For Si5Pb3 (Pmm2), we want a mean nearest-neighbour distance of 2.4969 Å (within 0.0020 Å) and ask which biaxial strain in the (001) plane gives it. Calculations with PBE in CP2K 2026.2 were used to find out. The calculations could be done at -2, -1, 0, +1 and +2 % only.

The first run, at −1 %, gives 2.5056 Å. Our current value is too high. From physics we expect that stretching a crystal usually moves its atoms apart. Following that, we chose −2 %, and it gave 2.4955 Å. That is within the tolerance, so the search stops here.